The question is at what biaxial strain in the (001) plane the mean nearest-neighbour distance of CoNiSiGe (Pm) equals 2.3074 Å, give or take 0.0008 Å. Each run is a MACE-MPA-0 calculation in MACE. The choice is limited to -1, -0.5, 0, +0.5 and +1 %. Settings in between can't be run.

A first run at 0 % comes out at 2.3039 Å. So far the result is too low. We know that stretching a crystal usually moves its atoms apart. That points to +1 %, which gives 2.3114 Å.

The last two runs, joined by a straight line, point to about +0.47 %. So the next run is at +0.5 %, the nearest setting available, and it gives 2.3077 Å. This meets the target, and we stop.